The question was which of 11 crystals that contain titanium had an elastic constant C33 of 427 GPa, within 20 GPa. We calculated the elastic constant C33 one candidate at a time, with MACE-MPA-0+D3(BJ) in MACE.

We started from earlier results. The table gives the mean nearest-neighbour distance for each candidate.

| candidate | mean nearest-neighbour distance (Å) |
|---|---|
| NaLaTi2O6 (P4/mmm) | 2.09 |
| La2TiPbO6 (R-3) | 2.11 |
| TiSiO4 (I4_1md) | 1.80 |
| SrTi2B2O7 (R32) | 1.58 |
| TiSnS4 (P3m1) | 2.50 |
| BaSr2ZrTi2O9 (P-3m1) | 2.15 |
| ScTiTaO6 (P4_2nm) | 1.98 |
| TiO2 (rutile) | 1.95 |
| Hf2TiSe3S3 (P3m1) | 2.54 |
| LaTi2AgO6 (P4/mmm) | 2.09 |
| TiSnSe2S2 (P3m1) | 2.54 |

We relied on a trend seen in crystals that contain titanium. Where the mean nearest-neighbour distance was larger, the elastic constant C33 was mostly lower. The next candidate was picked on that basis.

First came LaTi2AgO6. Its elastic constant C33 was 328 GPa. This was too low. We picked ScTiTaO6, with a smaller mean nearest-neighbour distance of 1.98 Å. The result was 437 GPa. That result lay within the tolerance. This was the crystal looked for, found after two runs.